## Searching crystals of space group I-42m for a chosen band gap

Calculations with G0W0@r2SCAN in VASP 6.6.1 search 9 crystals of space group I-42m for a band gap of 1.7 eV, within 0.1 eV, one candidate at a time. All calculations start from structures that HSE06 had already relaxed. We already know the mean atomic mass of every candidate and list it below.

```
candidate   mean atomic mass (u)
MgGa2SiAs4                 61.44
B4SbP3                     32.24
Mg2InAgS4                  49.94
Mg2GaAgS4                  44.31
In2CdSiAs4                 83.73
Ga2CdSiAs4                 72.45
ZnCu2SiTe4                 91.37
Zr3TiO8                    37.46
SrCaTi2O6                  31.94
```

The choice follows a trend from earlier results for crystals of space group I-42m: those with a higher mean atomic mass mostly have a smaller band gap.

1. The first candidate is ZnCu2SiTe4, and its band gap is 1.0 eV.
2. Since the value is too low, the search moves to Ga2CdSiAs4, whose mean atomic mass is lower at 72.45 u. Its result is 1.3 eV.
3. From the last two results, a linear estimate places the target at a mean atomic mass of about 47.22 u. We choose Mg2InAgS4, whose mean atomic mass of 49.94 u is nearest, and obtain 3.1 eV.
4. A straight line through the last two results puts the target at a mean atomic mass of about 67.45 u. Of the candidates left, MgGa2SiAs4 comes nearest with 61.44 u, and it gives 1.7 eV.

This meets the target of 1.7 eV, so this crystal is the one sought.